The task was to set the strain along [0001] under uniaxial stress so that Al2InAs3 (P3m1) had a mean nearest-neighbour distance of 2.494 Å, within 0.001 Å. Calculations with PBEsol in the unnamed plane-wave code answered it. Runs were possible only at 0, +0.8, +1.6 and +2.4 %.

First we tried +2.4 %. That gave 2.502 Å. Stretching a crystal usually moves its atoms apart. The value so far was too high, so this fixed the side to search. We ran +1.6 % and obtained 2.494 Å. This was within the tolerance. The search stopped.